Selecting from crystals of space group Amm2 a crystal of given mean nearest-neighbour distance

Calculations with GPAW, using PBEsol, are performed candidate by candidate in order to find which of 12 crystals of space group Amm2 has a mean nearest-neighbour distance of 2.8900 Å, within 0.0500 Å.

The following table lists the known mean atomic mass of all candidates.

```
candidate   mean atomic mass (u)
Ca2SnSb                    80.16
Li4SiPbP4                  38.69
LiPb                      107.07
Mg2CrMoO8                  27.05
Zr2HfTiO8                  44.73
Li8SiGeO8                  15.79
ScNbPb2O6                  64.83
LiBiS2                     70.01
HfPtSi4                    80.98
HgPb3Te3Se                160.50
La2Cd3Pt3                 150.04
Si3SnC4                    31.38
```

In earlier results for crystals of space group Amm2, the mean atomic masses and mean nearest-neighbour distances have mostly risen together, a higher mean atomic mass usually meaning a larger mean nearest-neighbour distance. The selection follows this pattern.

1. We begin with ScNbPb2O6, which gives 2.0215 Å.
2. The value lies below the target, and La2Cd3Pt3, whose mean atomic mass of 150.04 u is higher, is tried next. The result is 2.8713 Å.

After two runs, La2Cd3Pt3 is found to meet the target of 2.8900 Å, with 2.8713 Å.